A crystal with a transverse speed of sound of 4.4 km/s, within 0.1 km/s, was searched for among 14 crystals of four elements. To this end, the transverse speed of sound was computed with VASP 6.6.1, using PBEsol, for one candidate at a time. The mean nearest-neighbour distance of each candidate, as known from earlier calculations, is listed in the following table.

\begin{tabular}{lr}
\hline
candidate & mean nearest-neighbour distance (Å) \\
\hline
YAl2InO6 (P-3m1) & 1.934 \\
LuZnInNi (F-43m) & 2.798 \\
Ba2NbFeO6 (P4/mmm) & 2.138 \\
Al2Ga2SbAs3 (P3m1) & 2.481 \\
LiTiAlPd (F-43m) & 2.637 \\
MgScGaO4 (Imma) & 2.007 \\
TaNbRu2Sb2 (P-4m2) & 2.651 \\
BPS3O (P1) & 1.722 \\
LuYZnOs (F-43m) & 2.931 \\
Zr2TaC2N (P-3m1) & 2.266 \\
Nb4Si2CN (P-3m1) & 2.297 \\
InBAsP (Pmn2\_1) & 2.125 \\
Sc2NiPdSb2 (P-4m2) & 2.648 \\
Si4GeSnC2 (I-4) & 2.069 \\
\hline
\end{tabular}

Earlier results for crystals of four elements show that those with a larger mean nearest-neighbour distance mostly have a lower transverse speed of sound. This trend was used to guide the choice of candidates. For Nb4Si2CN, the first candidate, the transverse speed of sound was calculated as 3.9 km/s. This result is too low, so a crystal with a smaller mean nearest-neighbour distance was chosen next: Si4GeSnC2, whose mean nearest-neighbour distance is 2.069 Å. It gave 4.3 km/s. The target is met by Si4GeSnC2, with a value of 4.3 km/s, after two runs.